Among 11 crystals that contain germanium, we searched for one with an electronic permittivity of 4.665 to within 0.090. Each candidate was calculated in turn with PBEsol as implemented in the unnamed code. The table below lists the band gap of each candidate, taken from earlier calculations.

```
candidate    structure  band gap (eV)
CdGeO3             R-3            1.6
CsGeCl3            R3m            1.3
ZnGeO3             R3c            1.7
GeO2             I-42d            3.8
HfSi3Ge2N8          Pm            2.6
In2SiGeO7           Cm            2.5
In2Ge2O7          C2/m            2.0
Zr2Si3GeO12         P2            4.3
Mg2SiGeN4         P2_1            3.4
Ge3N4            Fd-3m            2.1
Ge2N2O          Cmc2_1            2.8
```

For crystals that contain germanium, earlier results indicate that the electronic permittivity is mostly lower where the band gap is larger. The choice of candidates follows this trend.

1. The first candidate was Ge3N4, with an electronic permittivity of 6.935.
2. To lower the result, the next candidate needed a larger band gap. Zr2Si3GeO12, with 4.3 eV, gave 2.947.
3. A linear estimate based on the last two results points to a band gap of about 3.4 eV. The next candidate was therefore Mg2SiGeN4, at 3.4 eV, which gave 4.727.

It is therefore the crystal that was looked for. The search required three runs.